Our candidates are 12 crystals that contain chromium. The goal is a mean nearest-neighbour distance of 2.035 Å, within 0.020 Å. Each calculation uses r2SCAN in VASP 6.6.1 and covers one crystal. The table below gives the known mean atomic mass of each candidate.

```
candidate,mean atomic mass (u)
CrO2 (P4_2/mnm),28.00
VCr (CsCl type),51.47
CrCo2Ge (Heusler),60.62
Ca3HfCrO7 (I4mm),38.56
CrWO6 (P2_1),41.48
Cr6InSi (Pm-3),56.86
Cr2SbTe (P-6m2),88.34
Cr2FeRuN (P4/mmm),54.98
Hf5TiCr2N8 (I4/mmm),72.27
VCr3 (Fm-3m),51.73
Cr3Re (P4/mmm),85.55
CrB (I4_1/amd),31.40
```

Among crystals that contain chromium, a higher mean atomic mass mostly goes with a larger mean nearest-neighbour distance, according to earlier results. That helps us pick the next candidate.

Our first calculation is for CrO2. It gives 1.892 Å. Too low. The next candidate should have a higher mean atomic mass. We choose Ca3HfCrO7, whose mean atomic mass is 38.56 u, and get 2.047 Å. So the search ends here, after two runs. This is the crystal we wanted.